### Share of Cs replaced by Rb as a handle on the mean nearest-neighbour distance of CsBaI3 (Pnma)

The question is at which share of Cs replaced by Rb the mean nearest-neighbour distance of CsBaI3 (Pnma) reaches 3.4731 Å, within 0.0010 Å. I answered it with PBEsol calculations in GPAW 26.7.0. Keep in mind that runs are only possible at 25, 50, 75 and 100 %, so the answer has to be one of those settings.

At 25 %, the first calculation comes out at 3.4821 Å.

Since the first run used an extreme setting and its value was too high, the search can only move one way from there. The next run, with 75 %, gave 3.4659 Å.

From the last two runs, a linear estimate gives about 53 %. The next run is at 50 %, the closest setting available, and it gives 3.4737 Å.

That's within the tolerance, so the search is done.